# Crystals that contain aluminium and the search for a wanted band gap

This section searches 14 crystals that contain aluminium for a band gap of 3.531 eV, with a tolerance of 0.100 eV. We compute the band gap of one candidate after another with revPBE in Quantum ESPRESSO. The geometries rest on PBEsol, with which we relax each crystal before the calculations reported here.

For every candidate the mean atomic mass is already known. The table gives it.

| candidate | mean atomic mass (u) |
|---|---|
| AlGaIn2P4 (Cm) | 56.28 |
| AlGaB2N4 (P3m1) | 21.79 |
| Al4GaBi3O12 (R3) | 49.83 |
| NaLiAl2Si4O12 (C2) | 19.41 |
| Lu2YAlO6 (R32) | 56.18 |
| TiAl (C2/m) | 37.42 |
| BaAl2SnO6 (R32) | 40.60 |
| AlInSbN (Pmm2) | 69.39 |
| AlGaO3 (P2_1) | 28.94 |
| YScAl2N4 (Pmm2) | 30.48 |
| AlInSbAs (Pmm2) | 84.62 |
| Nb3Al (Pm-3n) | 76.43 |
| Al2SbP (P-4m2) | 51.67 |
| Al3P2N (Imm2) | 26.15 |

The choice of the next candidate follows a trend seen in earlier results for crystals that contain aluminium: a higher mean atomic mass mostly comes with a smaller band gap.

We begin with AlInSbN, which gives 0.000 eV. We are below the target and move to AlGaO3, whose mean atomic mass of 28.94 u is lower. This gives 3.563 eV. This is the crystal the search looks for, and the search ends after two runs.